## Share of Te replaced by S needed for the target band gap of Cd2TeSe (R3m)

Using vdW-DF-C09 in SIESTA 5.4.2, we search for the share of Te replaced by S at which the band gap of Cd2TeSe (R3m) equals 0.75 eV within 0.02 eV. Before these calculations, all structures had been relaxed with PBEsol. Runs are possible only at 0, 33.3, 66.7 and 100 %.

At 33.3 %, the first run gives 0.57 eV. Too low. One point gives no direction, so the second run is at 100 %, giving 0.76 eV. The target, 0.75 eV, is met within tolerance. Search complete. By interpolation, the value would be exactly 0.75 eV at about 96.5 %.